**Target density within crystals that contain fluorine**

Calculations with LDA in GPAW, one candidate at a time, look for a density of 7.51 g/cm³ within 0.20 g/cm³ among 10 crystals that contain fluorine. Candidates and their known mean atomic mass:

| candidate | structure | mean atomic mass (u) |
|---|---|---|
| CuAgF4 | P2_1/c | 41 |
| CsAlF4 | P4/mmm | 39 |
| NaF | P6_3/mmc | 21 |
| SrZnAsF | P4/nmm | 62 |
| BaCuSF | P4/nmm | 63 |
| LiHF2 | R-3m | 11 |
| BiTeF | P6_3mc | 119 |
| SrF2 | fluorite | 42 |
| Ag2F | CdI2 type | 78 |
| SrZnSbF | P4/nmm | 73 |

In earlier results for crystals that contain fluorine, mean atomic masses and densities mostly rise together: a higher mean atomic mass usually means a higher density. This guides the choice.

First candidate: LiHF2, 2.39 g/cm³. Since the result falls short, the next pick has a higher mean atomic mass: Ag2F at 78 u, yielding 9.49 g/cm³. By a straight line through the last two results, the target lies near a mean atomic mass of 59 u. SrZnAsF, at 62 u, comes nearest and gives 5.73 g/cm³. The last two results, joined linearly, point to a mean atomic mass of about 70 u. Of those left, SrZnSbF is closest (73 u). Result 6.01 g/cm³. The results and the search rule point to a mean atomic mass between 73 u and 78 u. No untried candidate falls inside that range, so the search stops here. The closest was SrZnSbF, at 6.01 g/cm³.